The aim was to find the strain along [1-100] under uniaxial stress at which the volume per atom of Ga5In2P7 (R3m) reached 21.44 Å³, within 0.02 Å³. Each run was a PET-OMAD-S+D3(BJ) calculation in UPET 0.3.1. Only 0, +1.5, +3 and +4.5 % were available as settings for the runs.

At 0 %, the first result was 20.98 Å³.

The last value was too low. The next setting, +3 %, was taken from the side indicated by the fact that stretching a crystal usually gives it more volume, and the run gave 21.28 Å³.

The straight line through the two latest points met the target at about +4.6 %. At +4.5 %, the nearest available setting, the result was 21.43 Å³.

This met the target within the tolerance. In all, three runs were made.

The table below lists all runs described above, in the order in which they were made.

| strain (%) | volume per atom (Å³) |
|---|---|
| 0 | 20.98 |
| 3 | 21.28 |
| 4.5 | 21.43 |